Calculations with PET-MAD-S 1.6 in UPET are used to determine the share of Nb replaced by Ta at which Nb3W3C5 (Cm) attains a mean nearest-neighbour distance of 2.174 Å, to within 0.001 Å. At our disposal are runs at the settings 0, 33.3, 66.7 and 100 % and at no others, and it is within this set that the answer has to be found.

We begin at 66.7 %, where the calculation gives 2.170 Å. The value is below the target, and a single run leaves open which way to go. A further run is therefore made at 0 %, with the result 2.154 Å.

Going the other way, since the last step led away from the target, we try 100 % and obtain 2.174 Å. That is close enough to 2.174 Å, so no further run is needed.